Locating a required volume per atom among crystals of space group Pmmm

Among 10 crystals of space group Pmmm, one is sought whose volume per atom lies within 0.6 Å³ of 14.1 Å³. Each candidate is calculated in turn with PET-MAD-S 1.6 in UPET.

The candidates with their known mean atomic mass are as follows.

\begin{tabular}{lr}
\hline
candidate & mean atomic mass (u) \\
\hline
HfNbSiGe & 93 \\
Ge3SnTe2Se2 & 94 \\
Na2In3Sn2Pb & 104 \\
Nb8C3N5 & 53 \\
GaNi2Cu2Ag3 & 80 \\
ZrHfNb2Si4 & 71 \\
HfTi3 & 81 \\
ZrHf2RuN4 & 76 \\
CsPbICl2 & 108 \\
Y2PCl2F & 50 \\
\hline
\end{tabular}

Within crystals of space group Pmmm, the mean atomic mass and the volume per atom have so far tended to rise together, those with a higher mean atomic mass mostly having a larger volume per atom. This informs the selection.

The search starts with HfTi3, which gives 18.9 Å³. This is too high, so a crystal with a lower mean atomic mass is taken next: ZrHf2RuN4, with 76 u. It gives 11.3 Å³. On a linear estimate the target corresponds to a mean atomic mass of about 78 u. Among those left, GaNi2Cu2Ag3 lies closest with 80 u. Its result is 13.7 Å³. This crystal is therefore the one sought, and no further candidates are examined.